This search targets a minimum direct gap of 6.17 eV, within 0.01 eV, for MgCl2 (CdI2 type). The variable is the biaxial strain in the (0001) plane, and r2SCAN calculations in VASP supply each value. We take the geometries from an earlier relaxation with r2SCAN+D3(BJ). Only the settings 0, +0.5, +1 and +1.5 % enter the calculations, so the answer must come from among them.

A first run at 0 % returns 6.41 eV. With the first run at the edge of the range and its value too high, every remaining candidate lies on one side. The search turns to +1 % and obtains 6.25 eV. Drawing a straight line through the two latest results puts the target near +1.50 %. At +1.5 %, the closest setting on offer, the result is 6.17 eV. This meets the target of 6.17 eV within the tolerance, so no further runs are needed.